Goal: among 14 crystals of two elements, find one whose minimum direct gap is 3.395 eV within 0.100 eV. Method: optB88-vdW calculations in CP2K, one candidate after another.

The following table shows each candidate with its known mean atomic mass.

```
candidate	structure	mean atomic mass (u)
ZrO2	I4_1/amd	41.07
AlP	zinc blende	28.98
GaP	zinc blende	50.35
LiH	rock salt	3.97
Nb2O5	P2/m	37.97
ZnS	zinc blende	48.72
AuBr	P4_2/ncm	138.44
HfO2	P4_2/nmc	70.16
MoSe2	P6_3/mmc	84.63
PbS	rock salt	119.63
SiSn	R-3m	73.40
BaSe2	I4/mmm	98.42
InP	zinc blende	72.90
CdS	P6_3mc	72.23
```

To decide which candidate to try, we use what is known about crystals of two elements. Earlier results show that those with a higher mean atomic mass mostly have a smaller minimum direct gap. The first candidate is SiSn. Its minimum direct gap comes out as 0.388 eV. The result is below the target. The next choice is a crystal with a lower mean atomic mass: LiH, at 3.97 u. It gives 3.350 eV. This result is within the tolerance, so this is the crystal being sought.